Here's the question. At what share of Al replaced by Ga does the formation energy of Al2InN3 (Cm) reach -0.85 eV/atom, within 0.03 eV/atom? We answer it with PBE calculations in Quantum ESPRESSO 7.5. The choices are 0, 25, 50, 75 and 100 %. Those are the only settings we can run.

First run: 75 %. Result: -0.39 eV/atom. The value is too high. To see which way it moves, we need a second run. At 50 % it's -0.54 eV/atom.

That step went the right way, but not far enough. So we go further, to 25 %. We get -0.69 eV/atom. The value moved toward the target but stopped short. So we try 0 %, further along. It gives -0.84 eV/atom. Target met. At 0 % the result is -0.84 eV/atom, after four runs in total.